Using PBE+D3(BJ) in VASP 6.6.1, I vary the biaxial strain in the (0001) plane until the strain normal to the plane of Ga3InTe4 (P3m1) is −0.6 % to within 0.1 %. My runs have to be done at one of -1.6, -0.8, +0.8 and +1.6 %.

Starting at +1.6 %, I get −1.4 %.

The current value is too low, and a crystal that is stretched in a plane usually gets thinner across it. That points me to +0.8 %, which came out at −0.6 %.

Close enough to −0.6 %. Search done.